Using AM05 in VASP 6.6.1, we searched for the biaxial strain in the (100) plane that brings the density of NiPtIr2Si4 (Pm) to 11.8 g/cm³, with a tolerance of 0.1 g/cm³. Only the settings -3, -2, -1 and 0 % were available for runs, and no values between them have been computed.

The search opened with a run at 0 %, which gave 11.3 g/cm³.

Since stretching a crystal usually lowers its density, and the value found so far was too low, the search shifted to -2 %, where the result was 11.6 g/cm³.

Following a straight line through the previous two results, we expected to meet the target at about -3.3 %. The closest available setting, -3 %, gave 11.8 g/cm³.

Since this is within the tolerance, the search was complete.